### The Grüneisen parameter of CdF2 (fluorite) as a function of pressure

For CdF2 (fluorite), the Grüneisen parameter depends on the pressure. We look for the setting that gives 1.96, within 0.02, using PBEsol in VASP. Runs can only be made at 0, 2.5, 5 and 10 GPa.

The search begins at 5 GPa, and this run gives 1.85.

The result is too low, but one point alone does not show the direction. A second run at 10 GPa gives 1.70.

Drawing a straight line through the last two results, we expect the target near 1.3 GPa. We run at 2.5 GPa, the closest setting available, and obtain 1.96.

We are now within the tolerance, and the search is complete.